Question: at which strain along [001] under uniaxial stress does the volume per atom of SnO2 (rutile) come to 13.160 Å³, within 0.005 Å³? I answer it with revPBE calculations in SIESTA. My choice is limited to -1.5, -0.75, 0, +0.75 and +1.5 %.

Starting point 0 %. Result: 13.207 Å³. Current result: too high. Because stretching a crystal usually gives it more volume, the next setting is −0.75 %. It gives 13.179 Å³. The last two points, joined by a straight line, put the target near −1.26 %. Closest available: −1.5 %. It gives 13.157 Å³. This is close enough to 13.160 Å³. The search ends after three runs.